How to screen crystals of three elements for a target Young's modulus

Here we look for a crystal with a Young's modulus of 346.75 GPa, within 10.00 GPa, among 10 crystals of three elements. One candidate at a time is calculated with rigid-ion Morse using LAMMPS. The table below collects the volume per atom for all candidates, known from earlier calculations.

```
candidate	structure	volume per atom (Å³)
MgCo2O3	Imm2	12.049
MgCoO2	Ama2	12.559
Si3GeO8	P2/m	8.606
BaCa3O4	C2/m	15.176
Al2SnO5	Cmcm	10.792
Ti3GeO8	C2/m	10.192
Mg2Zn3O5	Imm2	11.839
BaZrO3	cubic perovskite	14.778
MgCo3O4	Cm	11.999
SnSiO4	Fmmm	23.289
```

Here a trend helps: among crystals of three elements, a larger volume per atom mostly goes with a lower Young's modulus, according to earlier results. This guides which candidate to try next.

To start, we calculate MgCo3O4 and obtain 89.48 GPa.

That falls short, so the next candidate is Si3GeO8, with a smaller volume per atom of 8.606 Å³. Its result is 375.46 GPa.

From the last two results, a linear estimate points to a volume per atom of roughly 8.947 Å³. We try Ti3GeO8, whose volume per atom of 10.192 Å³ is nearest, and obtain 348.77 GPa.

This crystal matches the target, which ends the search after three runs.